## Which thickness of a film with (010) faces gives the wanted electron affinity for Zn2CdHgS4 (Cm)

Question: at which thickness of a film with (010) faces does the electron affinity of Zn2CdHgS4 (Cm) come to 3.72 eV, within 0.02 eV? I answer it with PBE calculations in SIESTA. Before computing the values, I relaxed the structures with PBEsol. The available settings are 3.9, 5.9, 7.9 and 9.9 Å, and nothing in between.

The first run, at 5.9 Å, gives 3.48 eV. Too low, direction unknown. I try 9.9 Å and get 3.77 eV. The target lies between the results at 5.9 Å and 9.9 Å, so I try 7.9 Å. It gives 3.72 eV. That is within the tolerance, so I stop here.